**The share of Al replaced by Ga at which AlP (zinc blende) reaches a given volume per atom**

At which share of Al replaced by Ga does the volume per atom of AlP (zinc blende) reach 20.217 Å³, within 0.020 Å³? Calculations with PBEsol in the unnamed code answer this. The available settings are 0, 25, 50, 75 and 100 %, and no others.

The first run is at 25 %. It gives 20.386 Å³.

This is too high. One run does not show which way to go. So a second run is made at 75 %. It gives 20.207 Å³.

The run at 75 % gives 20.207 Å³, which meets the target of 20.217 Å³.